We now seek, among 10 crystals of space group P3m1, a crystal with a minimum direct gap of 0.53 eV, allowing 0.09 eV. The minimum direct gap is obtained with G0W0@PBE in VASP for one candidate after another. The crystal structures had been relaxed beforehand with another method, PBE.

The following table lists the known mean atomic mass of every candidate.

| candidate | mean atomic mass (u) |
|---|---|
| SiGe | 50 |
| YAlIn2N4 | 50 |
| Mg2PI | 52 |
| Si3SnC4 | 31 |
| Mg2PBr | 40 |
| Mg2PCl | 29 |
| Ga5InAs3P3 | 65 |
| SiSn | 73 |
| ScAlInN3 | 38 |
| Al3Sb2As | 67 |

Within crystals of space group P3m1, earlier results show a higher mean atomic mass mostly paired with a smaller minimum direct gap, and this is what guides the choice here.

1. First we calculate Al3Sb2As, which gives 1.10 eV.
2. This is too high, so the next candidate should have a higher mean atomic mass: SiSn, with a mean atomic mass of 73 u. It gives 0.58 eV.

Since the result is within the tolerance, the search has found its crystal.